Matching a required minimum direct gap among films that contain sulfur

Among 13 films that contain sulfur, one with a minimum direct gap of 2.205 eV, within 0.080 eV, is sought. Calculations use PBE in VASP, one candidate per run.

Earlier calculations provide the following mean nearest-neighbour distances for the candidates.

```
candidate	crystal structure	film	mean nearest-neighbour distance (Å)
Bi2SO2(101)	I4/mmm	3.7 Å	2.280
Pb2SeS(110)	P4/mmm	9.2 Å	2.948
SnPb4S5(11-20)	R-3m	4.2 Å	2.702
Mg4CdS5(11-20)	R3m	4.1 Å	2.384
HfSnS4(110)	Imma	10.4 Å	2.466
Cd2HgSeS2(11-20)	P3m1	6.4 Å	2.539
Zn4CdTeS4(11-20)	R3m	6.0 Å	2.354
MgZnSeS(11-20)	P3m1	8.1 Å	2.385
InCuSeS(11-20)	P3m1	8.0 Å	2.392
Cd2SeS(11-20)	R3m	6.4 Å	2.546
Mg2SeS(11-20)	R3m	6.2 Å	2.436
SnPbSeS(11-20)	R3m	6.4 Å	2.656
Ag2SO4(001)	Fddd	6.1 Å	1.707
```

The choice is guided by earlier results for films that contain sulfur: where the mean nearest-neighbour distance is larger, the minimum direct gap is mostly smaller. Candidate one, Cd2HgSeS2(11-20), yields 1.313 eV. To raise the value, Bi2SO2(101) (mean nearest-neighbour distance 2.280 Å, so smaller) is tried: 2.233 eV. This is close enough to 2.205 eV. The crystal sought has been found after two runs.